# A search for a target mean nearest-neighbour distance of Ca2ZrTiO6 (P4/mmm) by adjusting the pressure

The aim is to find the pressure at which the mean nearest-neighbour distance of Ca2ZrTiO6 (P4/mmm) reaches 2.117 Å, within 0.002 Å. Calculations with PBEsol in VASP 6.6.1 are used to answer this. At settings other than 0, 2, 4 and 8 GPa, no runs could be done.

The search begins at 0 GPa, and the result there is 2.120 Å. Up to this point the value was too high. It is known that pressure usually brings the atoms closer together, so the search moved to 2 GPa and obtained 2.112 Å. The target of 2.117 Å lies between the results for 0 GPa and 2 GPa, which are neighbours among the available settings. Neither result is within the tolerance, so the search found no matching setting. The nearest is 0 GPa at 2.120 Å, and linear interpolation puts the target at about 0.8 GPa.